# A search for a given bulk modulus among crystals of space group P-43m

Task: among 10 crystals of space group P-43m, find one with a bulk modulus of 43.7 GPa, within 0.7 GPa. Each candidate is calculated separately with PET-OMat-S+D3(BJ) in UPET.

The table below lists the volume per atom of every candidate, taken from earlier calculations.

```
candidate  volume per atom (Å³)
Hg4TeSe3                   30.9
In4SbP3                    27.8
Mg3PbSe4                   29.0
Ga3InSb4                   30.3
Hg4Te3Se                   33.8
Hg4TeS3                    28.2
Al4SbAs3                   24.3
Mg3HgSe4                   26.7
Cd4Te3Se                   33.2
Al4Sb3As                   27.5
```

Earlier results for crystals of space group P-43m show that those with a larger volume per atom mostly have a lower bulk modulus, and this guides the choice.

1. As a first candidate, Hg4Te3Se gives 39.6 GPa.
2. The result is too low, so the search moves to a smaller volume per atom. For Cd4Te3Se, with 33.2 Å³, the value is 42.8 GPa.
3. Since the result is too low, we pick a crystal with a smaller volume per atom, namely Hg4TeSe3 (30.9 Å³), and get 43.3 GPa.

This crystal matches the target of 43.7 GPa within the tolerance, so it is the one we were looking for.